**Choosing the biaxial strain in the (010) plane for a target in-plane stress in Ta3WN4 (Imm2)**

This section looks for the biaxial strain in the (010) plane that brings the in-plane stress of Ta3WN4 (Imm2) to 6.9 GPa within 1.0 GPa. Each run is a SevenNet-l3i5 calculation in SevenNet. Runs can only be done at the following settings: -2, -1, +1 and +2 %.

Our starting point is -2 %, with a result of -14.1 GPa.

The result so far is too low. Since more stretching needs more tensile stress, the next run uses +1 %, which gives 6.9 GPa.

That is close enough to 6.9 GPa, and the search ends after two runs.